**Search among sheets that contain sulfur for a set electron affinity**

The task is to find an electron affinity of 5.100 eV, within 0.070 eV, among 17 sheets that contain sulfur. Candidates are calculated one at a time using HSE06@PBE in GPAW 26.7.0. Structures used here come from earlier relaxations with PBE+D3(BJ). The table lists the band gap for each candidate, taken from earlier calculations.

| candidate | form | band gap (eV) |
|---|---|---|
| W2MoSe2S4 | single layer | 2.3 |
| Ga3Se2S | single layer | 3.0 |
| ZrHf2SeS5 | 2 layers | 1.7 |
| ZrHfSn2S8 | 2 layers | 2.2 |
| Ga3SeS2 | 2 layers | 2.6 |
| Hf4PtSe2S8 | single layer | 1.6 |
| InS | turned 180°, S over S | 2.3 |
| GeS2 | 4 layers | 2.2 |
| SnP2S6 | single layer | 2.2 |
| Re3S4Cl | 2 layers | 2.1 |
| WS2 | parallel, S over S | 2.2 |
| Hf2SnS6 | 2 layers | 1.9 |
| ZrHfSeS3 | 2 layers | 1.6 |
| ReSeS | single layer | 1.9 |
| Bi2S3 | parallel, S over Bi | 1.4 |
| PtS2 | single layer | 2.7 |
| ZrSn3S8 | single layer | 1.8 |

For sheets that contain sulfur, earlier results link a larger band gap to a smaller electron affinity in most cases. Candidates are picked with this in mind.

Starting with PtS2, we obtain 4.325 eV.

The value is short of the target, so we pick GeS2, whose band gap is smaller at 2.2 eV. The calculation gives 4.126 eV.

Against the rule of thumb, GeS2 took the value further from the target. The band gap alone does not decide the outcome, and we go on. Since the value is below the target, we turn to Hf4PtSe2S8, with a smaller band gap of 1.6 eV. It returns 4.713 eV.

Since the value is below the target, we turn to Bi2S3, with a smaller band gap of 1.4 eV. It returns 5.085 eV.

This is within the tolerance, so this crystal is the one sought.